Calculations with PBEsol in VASP are used to find the share of Tl replaced by Zn that gives Tl (hcp) a lattice parameter a of 3.328 Å, with a tolerance of 0.040 Å. Runs are available at 0, 25, 50, 75 and 100 % and at no intermediate or further settings.

At 25 %, the first calculation gives 3.468 Å.

Too high a value was obtained. With only one run the direction is unknown, so a second one is done at 0 %. It gives 3.472 Å.

Since the last step was in the wrong direction, 75 % on the other side is tried next. The result is 2.865 Å.

The target lies between the results at 25 % and 75 %, so the next run is at 50 %, between them. It gives 3.341 Å.

The result is within the tolerance, which ends the search. In total, four runs were needed.

By interpolation between the runs, the value 3.328 Å corresponds to about 50.7 %.